**Screening aluminium-doped crystals that contain silicon for a target substitution energy**

The aim is to find, among 11 aluminium-doped crystals that contain silicon, one with a substitution energy of 1.009 eV within 0.090 eV. Candidates are calculated one by one using r2SCAN in the unnamed code. Earlier calculations give the following values of change in volume per atom for the candidates.

```
candidate    crystal structure                      defect  change in volume (%)
HfNi2Si2                I4/mmm  Al-doped, cell of 25 atoms                  1.31
Ni2Pd2SiGe3                 Pm  Al-doped, cell of 32 atoms                  0.25
Si9GeC2                     Cm  Al-doped, cell of 24 atoms                  0.39
Ca5Si3                  I4/mcm  Al-doped, cell of 32 atoms                  1.29
ZrTi3Si8                  Amm2  Al-doped, cell of 36 atoms                  0.25
Pt2SiGe                     Pm  Al-doped, cell of 32 atoms                 −0.45
Si11Pb                    P3m1  Al-doped, cell of 48 atoms                  0.65
WMoSi2C4                  P3m1  Al-doped, cell of 32 atoms                  0.85
Ni2Si3                P6_3/mmc  Al-doped, cell of 30 atoms                  2.41
CoPtSi4                   R-3m  Al-doped, cell of 24 atoms                  4.47
Ti4Si5Ge3                   C2  Al-doped, cell of 36 atoms                  0.10
```

The search draws on a trend seen in earlier results for aluminium-doped crystals that contain silicon, where a larger change in volume per atom mostly comes with a higher substitution energy.

First, Al-doped Pt2SiGe is calculated, giving −1.461 eV.

The result lies below the target. We therefore move to a larger change in volume per atom and try Al-doped Ni2Si3 (2.41 %), which gives 1.834 eV.

A straight line through the last two results puts the target at a change in volume per atom of about 1.69 %. Of the remaining candidates, Al-doped HfNi2Si2 comes closest (1.31 %), and it gives 1.014 eV.

That matches the target within the tolerance, and the search stops.